# Search over biaxial strain in its plane for a chosen film height of TaSnS4 (single layer)

Goal: a film height of 2.815 Å for TaSnS4 (single layer), within 0.005 Å, by adjusting the biaxial strain in its plane. All runs use PBE in Quantum ESPRESSO 7.5. Calculations can be run at 0, +1, +2 and +3 %, but not at values in between or beyond these.

I start at 0 %, which gives 2.879 Å.

Because the first run, at the end of the range, gave a value that was too high, I could only move in one direction. I chose +2 % and obtained 2.812 Å.

This result is close enough to the target of 2.815 Å, and I end the search after two runs.

If I interpolate between the runs, exactly 2.815 Å corresponds to roughly +1.91 %.